The biaxial strain in the (001) plane at which the mean nearest-neighbour distance of BaSnO3 (cubic perovskite) reaches 2.224 Å, within 0.002 Å, is determined from calculations with r2SCAN in VASP. The settings accessible to the calculations are restricted to -3, -2, -1 and 0 %.

The search is started at 0 %, which yields 2.239 Å. Because stretching a crystal usually moves its atoms apart, and the current value is too high, the search was moved to -2 %. There, 2.208 Å was obtained. The last two runs define a straight line that meets the target near -1.0 %. The closest setting that can be used is -1 %, which gives 2.223 Å. This result meets the target within the tolerance. The search was accordingly concluded, three runs having been made in all.